The question was which of 14 crystals that contain indium has an elastic constant C33 of 403.6 GPa, within 9.0 GPa. The elastic constant C33 was calculated with PBEsol in the unnamed plane-wave code, for one candidate at a time. Listed below is the volume per atom of each candidate, taken from earlier calculations.

```json
[
  {"candidate": "Sc4InN5 (R-3m)", "volume per atom (Å³)": 11.4},
  {"candidate": "InAgAu2 (P3m1)", "volume per atom (Å³)": 18.2},
  {"candidate": "InBP2 (R3m)", "volume per atom (Å³)": 17.9},
  {"candidate": "In3SbP2 (I-4m2)", "volume per atom (Å³)": 28.2},
  {"candidate": "In4SbAs2P (P3m1)", "volume per atom (Å³)": 29.0},
  {"candidate": "In2Ag2SnSb (P-4m2)", "volume per atom (Å³)": 24.4},
  {"candidate": "AlIn5Sb3As3 (P3m1)", "volume per atom (Å³)": 30.4},
  {"candidate": "AlGa2In3P6 (P3m1)", "volume per atom (Å³)": 22.8},
  {"candidate": "In6SbAs4P (P3m1)", "volume per atom (Å³)": 28.7},
  {"candidate": "Li4InAg2Bi (R3m)", "volume per atom (Å³)": 18.0},
  {"candidate": "In2CuAu (P-3m1)", "volume per atom (Å³)": 20.0},
  {"candidate": "Ga2InN3 (I-4m2)", "volume per atom (Å³)": 12.6},
  {"candidate": "GaIn5P6 (P31m)", "volume per atom (Å³)": 24.4},
  {"candidate": "AlGaIn2O6 (P-6m2)", "volume per atom (Å³)": 11.2}
]
```

Earlier results for crystals that contain indium show that those with a larger volume per atom mostly have a lower elastic constant C33, and this was used to guide the choice of candidates. First, InBP2 was calculated, with a result of 243.4 GPa. Too low a result was obtained, and the next candidate, Sc4InN5, was picked for its smaller volume per atom of 11.4 Å³. Its result is 407.2 GPa. With this value the target of 403.6 GPa is reached within the tolerance, and this crystal was taken as the answer after two runs.